Which biaxial strain in the (111) plane gives MnTe (rock salt) the wanted mean nearest-neighbour distance

Here is how I found the biaxial strain in the (111) plane at which MnTe (rock salt) has a mean nearest-neighbour distance of 2.804 Å, to within 0.001 Å. All runs were done with PBEsol in the unnamed code. Runs are possible only at 0, +0.5, +1 and +1.5 %, so that is the set of settings to choose from.

The first run, at 0 %, gave 2.794 Å. The value so far was too low, and since stretching a crystal usually moves its atoms apart, the next setting had to lie on the side that corrects this. I chose +1 %, which gave 2.804 Å. Since this lies within the tolerance, the search was complete after two runs.